Which of 11 crystals that contain indium has a minimum direct gap of 1.28 eV, within 0.07 eV? We calculate the minimum direct gap with PBE in FLEUR, one candidate at a time. We take the crystal structures from relaxations carried out beforehand with PBEsol.

Each candidate comes with a known mean atomic mass, listed here.

| candidate | structure | mean atomic mass (u) |
|---|---|---|
| AlInS3 | P6_3/mmc | 47.6 |
| YGaInN3 | C2/m | 52.6 |
| GaInO3 | R-3 | 46.5 |
| YSc2InN4 | I4/mmm | 43.7 |
| AlGaInAs3 | Imm2 | 72.7 |
| Li2ScInO4 | P-3m1 | 29.7 |
| Al2GaInN4 | P-42m | 36.8 |
| YAlIn2N4 | Pm | 50.2 |
| AlIn3Cd2O8 | R-3m | 51.7 |
| ScIn3O6 | R3 | 48.5 |
| InTlS2 | R-3m | 95.8 |

The choice of the next candidate follows a trend seen in earlier results for crystals that contain indium: a higher mean atomic mass mostly comes with a smaller minimum direct gap.

We take Li2ScInO4 first and obtain a minimum direct gap of 2.47 eV. The value lies above the target. We therefore choose YGaInN3, with a higher mean atomic mass of 52.6 u, and obtain 0.93 eV. From a linear estimate through the last two points, the target requires a mean atomic mass near 47.4 u. The nearest remaining candidate is AlInS3, at 47.6 u, which gives 1.25 eV. This is the crystal the search looks for, and the search ends after three runs.